The question here is at which share of N replaced by As the volume per atom of GaN (wurtzite) reaches 15.852 Å³, within 0.600 Å³. We answer it with PBEsol calculations in VASP. Only the settings 0, 33.3, 50, 83.3 and 100 % can be computed, and the search is restricted to these values.

We start at 83.3 % and obtain 20.314 Å³.

The value is above the target. With only one point we cannot tell the direction, so we try 33.3 % next and get 14.323 Å³.

A linear estimate from the last two runs puts the target near 46 %. We run at 50 %, the closest setting available, and get 16.146 Å³.

That is close enough to the target of 15.852 Å³, and the search stops after three runs.